# A screen of crystals of space group P3 by formation energy

The question is which of 12 crystals of space group P3 has a formation energy of 0.235 eV/atom, within 0.030 eV/atom. To answer it, the formation energy is calculated with PET-OMAD-S in UPET, one candidate after the other.

The table lists the volume per atom of each candidate, taken from earlier calculations.

```
candidate    volume per atom (Å³)
Hf4Ta5NbSi6                16.627
Hf4Ta5MoSi6                16.419
Hf4Ta5VSi6                 16.269
Si5Ge7                     21.458
Ta3NbV2N6                  10.623
La3Ga2TlPb3                27.607
Ge7Sn5                     27.527
Ge7Pb5                     29.996
Si3Ge3N8                   11.445
AlGa4InN6                  11.826
Hf4TiTa5Si6                16.480
ZrHf4Ta5Si6                16.893
```

Earlier results for crystals of space group P3 show that those with a larger volume per atom mostly have a higher formation energy. This guides the choice of candidates.

First in line is Ta3NbV2N6, with a calculated value of −1.254 eV/atom. The result lies below the target. The next candidate therefore has a larger volume per atom: Ge7Pb5, at 29.996 Å³, which gives 0.242 eV/atom. This crystal meets the target within the tolerance, which ends the search after two runs.